Matching a desired density across crystals of space group P-43m

Which of 11 crystals of space group P-43m has a density of 5.81 g/cm³, within 0.10 g/cm³? The density is determined for one candidate at a time with CP2K using PBE+D3(BJ).

The mean atomic mass of every candidate is already known and is listed in the following table.

| candidate | mean atomic mass (u) |
|---|---|
| In4SbP3 | 84.2 |
| Al4PN3 | 22.6 |
| Sr4H3F5 | 37.4 |
| Al4AsP3 | 34.5 |
| Ga4AsP3 | 55.8 |
| B4PN3 | 14.5 |
| NaLi7O4 | 11.3 |
| Al4Sb3P | 63.0 |
| Sn7C | 105.4 |
| Ga4As3P | 66.8 |
| In4SbAs3 | 100.7 |

The choice of candidates was guided by earlier results for crystals of space group P-43m, in which a higher mean atomic mass is mostly accompanied by a higher density.

Ga4As3P is taken as the first candidate and yields 4.95 g/cm³. Since the target is undershot, the next candidate is In4SbP3, whose mean atomic mass is higher at 84.2 u, and it returns 5.00 g/cm³. As the result falls short of the target, the search turns to a crystal with a higher mean atomic mass, namely Sn7C (105.4 u), and obtains 5.79 g/cm³. This value matches the target of 5.81 g/cm³ within the tolerance, so this crystal is the one sought.